For Mg (diamond), we look for the volume per atom that brings the pressure to 0.5 GPa, allowing a tolerance of 0.1 GPa. Each run is a calculation with revPBE in the unnamed plane-wave code. We should keep in mind that runs can only be made at the following settings: 36.878, 38.555, 40.231, 41.908, 43.584 and 46.936 Å³.

Starting at 41.908 Å³, we find 0.0 GPa. The value so far is too low. Since a smaller volume means a higher pressure, the next setting should lie on the side this indicates, and so we take 38.555 Å³, which gives 1.0 GPa. A straight line through the last two runs reaches the target at about 40.2 Å³. The nearest available setting is 40.231 Å³, and it gives 0.5 GPa. That meets the tolerance, and we can stop after three runs.

Set out in sequence, the runs just described are as follows.

| volume per atom (Å³) | pressure (GPa) |
|---|---|
| 41.908 | 0.0 |
| 38.555 | 1.0 |
| 40.231 | 0.5 |